The search covers 15 crystals of space group P1. Target: a band gap of 3.41 eV, within 0.06 eV. Each candidate is calculated in turn, with LDA in CP2K. Earlier calculations supply the volume per atom for each candidate. The table below gives them.

| candidate | volume per atom (Å³) |
|---|---|
| Ga2In6Te6SeS | 26.2 |
| MgZnCdHg3Te6 | 32.5 |
| ScTiInSiO7 | 12.2 |
| MgZn2CdO4 | 13.1 |
| TeSe5 | 24.6 |
| AlGa3TeSeS2 | 24.8 |
| AlGa2InSb3P | 27.2 |
| Ge2SnTe2Se | 26.3 |
| Ge4Sn2TeSe5 | 23.8 |
| GaAg2BSe3S | 20.0 |
| ScAl6Ga3In2P12 | 21.1 |
| In10SbAs6P3 | 27.4 |
| Na2ZnSnO4 | 11.0 |
| SbAsP2 | 21.3 |
| Cd2GeSnAs4 | 26.0 |

For crystals of space group P1, volume per atom and band gap tend to move in opposite directions. Earlier results show a larger volume per atom mostly paired with a smaller band gap. This steers the choice.

Candidate one is AlGa2InSb3P. Result: 0.00 eV.

That is too low. The next candidate has a smaller volume per atom: ScTiInSiO7, at 12.2 Å³. It gives 3.43 eV.

ScTiInSiO7 gives 3.43 eV. This meets the target, after two runs.